The Debye temperature of MoSi2 (I4/mmm) should come to 773.3 K, within 1.0 K. The question is which pressure achieves this, and PBEsol calculations in VASP settle it. The calculations could be run only at 0, 1.5, 3, 4.5 and 6 GPa.

The first run, at 0 GPa, gives 756.6 K.

The first run sat at one end of the range of settings, and its result came out too low. That leaves settings on one side only. The next run, at 3 GPa, gives 768.2 K.

A linear estimate from the last two runs puts the target near 4.3 GPa. We run at 4.5 GPa, the nearest setting. The result is 773.8 K.

That is within the tolerance, so the search ends here.